## Finding the biaxial strain in the (0001) plane at which GaInTeSe (R3m) has a desired density

To establish the biaxial strain in the (0001) plane at which the density of GaInTeSe (R3m) equaled 5.488 g/cm³ to within 0.005 g/cm³, a series of PBE+D3(BJ) calculations was run in GPAW 26.7.0. Only the settings 0, +0.5, +1 and +1.5 % were available for the calculations.

The first run, at 0 %, gave 5.558 g/cm³. Because stretching a crystal usually lowers its density and the last result was too high, the search proceeded to +1 %. This run gave 5.488 g/cm³. This value fell within the tolerance, so the search was concluded after two runs.